We look for the biaxial strain in the (0001) plane that gives Rb4PdPtC4 (P-3m1) a band gap of 1.36 eV, within 0.01 eV, using LDA calculations in GPAW. Before these calculations, the structures had been relaxed with another method, PBEsol. Keep in mind that calculations are possible at -3, -1.5, 0, +1.5 and +3 % only.

At 0 %, the first run gives 1.26 eV. The value is too low. One run alone does not tell the direction, so we try +3 % next and get 1.15 eV. The last two runs, joined by a straight line, point to about -2.7 %. At -3 %, the nearest setting available, the result is 1.36 eV. That is close enough to 1.36 eV to lie within the tolerance, so the search stops after three runs.

Below, each run appears in the order it was made.

\begin{tabular}{lr}
\hline
strain (\%) & band gap (eV) \\
\hline
0 & 1.26 \\
3 & 1.15 \\
-3 & 1.36 \\
\hline
\end{tabular}